LaHS (P4/nmm): ionisation energy controlled by thickness of a film with (100) faces

For LaHS (P4/nmm), the thickness of a film with (100) faces is sought at which the ionisation energy comes to 5.6 eV (within 0.1 eV). The runs use r2SCAN+SOC in the unnamed plane-wave code. The crystal structures were relaxed beforehand with r2SCAN. Runs are possible only at the following settings: 4.1, 8.1, 12.2 and 16.3 Å.

The search starts at 16.3 Å, which gives 3.9 eV. Since the first run sat at one end of the range and came out too low, only the settings on the opposite side are left. 12.2 Å is next and gives 4.0 eV. Not far enough yet. At 8.1 Å, further in the same direction, the result is 4.3 eV. Right direction, too short a step. Going further, to 4.1 Å, gives 5.6 eV. This matches the target of 5.6 eV within the tolerance, so the search ends after four runs.